VASP calculations with PBE guide the search. The target is a transverse strain of -0.04 % for HfO2 (P4_2/nmc), within 0.01 %. We vary the strain along [001] under uniaxial stress. The runs exist for -1, -0.5, +0.5 and +1 %, and for no other settings.

The search starts at -1 %, with a result of 0.10 %. Here a crystal that is stretched in one direction usually shrinks across it. Our result is too high, so +0.5 % is the sensible next step. It yields -0.05 %. The result is within the tolerance, so no further run is needed.